**Searching over share of Hg replaced by Cu for a target lattice parameter c in Hg4TeSe2S (Amm2)**

For Hg4TeSe2S (Amm2) I wanted the share of Hg replaced by Cu at which the lattice parameter c reaches 11.97 Å, within 0.02 Å. I searched for it with PET-OMAD-S calculations in UPET. The available settings are 0, 6.25, 12.5 and 25 %. No runs are possible between or beyond these values.

The first run, at 0 %, gave 12.34 Å. Starting from the extreme setting gave a result above the target, so there was only one direction left to go. I moved to 6.25 %, and the result was 12.28 Å.

Since the last step helped but fell short, I moved on to 12.5 %, which gave 12.21 Å. The value moved the right way, not far enough. At 25 %, further on, I got 11.97 Å. Since this lies within the tolerance, no further runs were needed. The search took four runs in total.